# Finding the shear strain between [100] and [010] that gives Mg6GaCu (Amm2) a desired mean nearest-neighbour distance

The question here is at which shear strain between [100] and [010] the mean nearest-neighbour distance of Mg6GaCu (Amm2) reaches 2.934 Å, within 0.001 Å. Calculations with r2SCAN in VASP 6.6.1 are used to answer it. Calculations are available only at the following settings: 0, +0.75, +1.5 and +2.25 %.

The first run, at 0 %, gives 2.943 Å. Starting at the limit of the range, the first run gave too high a value. The remaining settings all lie on one side of it. Of these, +0.75 % comes next. Its run gives 2.941 Å. That moved in the right direction without reaching the target. A run further on, at +1.5 %, gives 2.938 Å. Following a straight line through the previous two results leads to about +2.50 %, so the next run is at +2.25 %. It gives 2.934 Å. With that, the target is met within the tolerance, and the search ends.